We searched for the share of Al replaced by Ga that brought the refractive index at 589 nm of Al4C3 (R-3m) to 2.991, within 0.020, using r2SCAN (shifted to the r2SCAN0 gap) calculations in VASP. The available settings were 0, 25, 62.5, 87.5 and 100 %, and no runs were made at other values.

Starting at 62.5 %, the calculation returned 2.802.

This came out too low, but one run alone did not show the direction, so a second run followed at 100 %, giving 2.978. With this result inside the tolerance, the search was complete after two runs.